## Controlling the mean nearest-neighbour distance of Mn3Zn4Fe (P4/mmm) through the biaxial strain in the (001) plane

The question is at which biaxial strain in the (001) plane the mean nearest-neighbour distance of Mn3Zn4Fe (P4/mmm) reaches 2.5842 Å, within 0.0006 Å. Calculations with PBEsol in GPAW 26.7.0 provide the answer. Calculations are available only at 0, +1, +2 and +3 %, so the search is confined to these settings.

The search begins at 0 %, where the value is 2.5881 Å.

With the first run placed at one end of the range of settings and its result too high, the remaining candidates all lay on one side, and the following run, at +1 %, gave 2.5843 Å.

This is close enough to the target of 2.5842 Å, and the search ended after two runs.